The aim of this part was to find the share of N replaced by As at which the shear modulus of BN (zinc blende) reached 178.3 GPa, within 10.0 GPa. To answer this, calculations were run with PBEsol in VASP 6.6.1. For this question, the available settings were 0, 25, 50, 75 and 100 %, and each run used one of these values.

The first setting tried was 0 %, and the result was 388.5 GPa.

Since the first run had been at the end of the available settings and its value was too high, the remaining candidates all lay on one side. Running 50 % next gave 175.7 GPa.

This met the target of 178.3 GPa within the tolerance, so the search was complete.